Reaching a target density in TiNbAl2Ru4 (P4/mmm) through the biaxial strain in the (001) plane

The question is at which biaxial strain in the (001) plane the density of TiNbAl2Ru4 (P4/mmm) reaches 8.54 g/cm³, within 0.02 g/cm³. I answered it with r2SCAN calculations in VASP 6.6.1. Runs are restricted to the following settings: -2, -1, 0, +1 and +2 %.

The first run is at −2 % and gives 8.95 g/cm³.

So far the value is too high. The next setting follows from the fact that stretching a crystal usually lowers its density, which points to −1 %. Its result is 8.85 g/cm³.

From the last two runs, a linear estimate lands at about +2.1 %. At +2 %, the closest setting available, the result is 8.53 g/cm³.

That is within the tolerance, so the search stops here.